We look for the biaxial strain in the (100) plane that gives BaSr2Ru3O9 (P4/mmm) a mean nearest-neighbour distance of 2.1248 Å, within 0.0006 Å. Each run is a PBEsol calculation in VASP. The available settings are -1, -0.5, 0, +0.5 and +1 %. No other values can be used.

First we calculate at −0.5 %. This gives 2.1168 Å.

With 0 % we get 2.1218 Å. We chose this setting because the last value was too low and stretching a crystal usually moves its atoms apart.

A linear estimate from the last two runs gives about +0.30 %. The nearest setting available is +0.5 %. There we get 2.1247 Å.

That meets the target of 2.1248 Å. No more runs are needed.